Which share of V replaced by W gives V (bcc) the bulk modulus we want

The question is at which share of V replaced by W the bulk modulus of V (bcc) reaches 264.21 GPa, within 5.00 GPa. I answered it with PET-OMAD-S calculations in UPET. The settings available to me are 25, 50, 75 and 100 %, and nothing in between.

Starting at 100 %, I got 294.70 GPa. Since the first run already used a setting at the end of the range, there was nowhere to go but back. Its value had been too high. I moved to 75 %. That run gives 265.62 GPa. This one is within the tolerance. The search is finished.